### Crystals that contain chromium: a search by longitudinal speed of sound

Our task is to find, among 11 crystals that contain chromium, a crystal whose longitudinal speed of sound is 8.39 km/s, within 0.10 km/s. We use PBEsol in VASP and calculate one candidate after another. Earlier calculations give us the mean nearest-neighbour distance of every candidate, listed here:

| candidate | structure | mean nearest-neighbour distance (Å) |
|---|---|---|
| Cr3GaN | Pm-3m | 2.0452 |
| CrB | Cmcm | 1.9530 |
| CrN | I4/mmm | 2.0297 |
| CrC | rock salt | 2.0187 |
| BaCrO3 | cubic perovskite | 2.1029 |
| Cr2B | I4/mcm | 2.1543 |
| TiCrH | Amm2 | 1.8242 |
| ZrCrN2 | P4/mmm | 2.1774 |
| NaCrS2 | P-3m1 | 2.5096 |
| LiCrS2 | C2/m | 2.4177 |
| CrIr | P4/mmm | 2.6110 |

Earlier results tell us something useful about crystals that contain chromium: when the mean nearest-neighbour distance is larger, the longitudinal speed of sound is mostly lower. This guides which candidate we pick. For Cr3GaN, the first one we try, the longitudinal speed of sound is 7.60 km/s. The value is below the target. We move to a smaller mean nearest-neighbour distance and pick CrB, with 1.9530 Å, which gives 9.95 km/s. A straight line through the last two results puts the target at a mean nearest-neighbour distance of about 2.0142 Å. Of the crystals left, CrC comes nearest, with 2.0187 Å, and it gives 8.38 km/s. This is the one we were after, with the target of 8.39 km/s met, and the search ends after three runs.